## Setting the volume per atom of ZrTiGe2 (R-3m) through the choice of strain along [0001] under uniaxial stress

We look for the strain along [0001] under uniaxial stress that brings the volume per atom of ZrTiGe2 (R-3m) to 18.71 Å³, to within 0.01 Å³, with PET-MAD-S 1.6 calculations run in UPET 0.3.1. Only -1.6, -0.8, 0, +0.8 and +1.6 % are available as settings for the runs.

Starting point: 0 %, giving 18.77 Å³.

The current result is too high. Because stretching a crystal usually gives it more volume, the step goes to -1.6 %. It gives 18.71 Å³.

That meets the target 18.71 Å³ within the tolerance. Search complete after two runs.